At which biaxial strain in the (0001) plane does the minimum optical phonon frequency of Ni (hcp) reach 141.6 cm⁻¹, within 0.6 cm⁻¹? EAM calculations in LAMMPS answer this. Calculations are available only at the following settings: -1.5, 0, +1.5 and +3 %.

A first run is made at 0 %. It gives 145.3 cm⁻¹. Since the value is too high and its trend unknown, a second run is made at -1.5 %. It yields 141.5 cm⁻¹.

The target of 141.6 cm⁻¹ is thus met within the tolerance, and the search stops here. An interpolation between the runs gives about -1.46 % for exactly 141.6 cm⁻¹.